The aim is to find the pressure at which LiMo3S6 (P-3m1) has a mean nearest-neighbour distance of 2.4478 Å, to within 0.0020 Å. Calculations use GFN1-xTB in tblite. The available settings are 0, 1.5, 3 and 4.5 GPa. No other settings can be run.

First run: 0 GPa, giving 2.4533 Å.

The value so far is too high. Since pressure usually brings the atoms closer together, the next setting is 1.5 GPa. It gives 2.4437 Å. The results for 0 GPa and 1.5 GPa lie on either side of 2.4478 Å. The two settings are neighbours, and both results miss the tolerance. 1.5 GPa is the closest, with 2.4437 Å. A straight line between the results reaches the target at roughly 0.9 GPa.